## A search over the pressure for a wanted density of states near the Fermi level of ReTeS (P-6m2)

The aim of this experiment is to find the pressure at which ReTeS (P-6m2) has a density of states near the Fermi level of 0.876 states/eV per atom, with a tolerance of 0.001 states/eV per atom. The runs use PBE+D3(BJ) in VASP. The possible settings for a run are limited to 0, 2, 4, 6 and 8 GPa, so the answer has to be found among these values.

Run 1 is made at 0 GPa. It gives 0.878 states/eV per atom.

The value obtained at the extreme setting used first is too high. This leaves only the settings on one side to be examined, beginning with 2 GPa, for which the calculation gives 0.876 states/eV per atom.

The result lies close enough to the target of 0.876 states/eV per atom, and the search stops after two runs.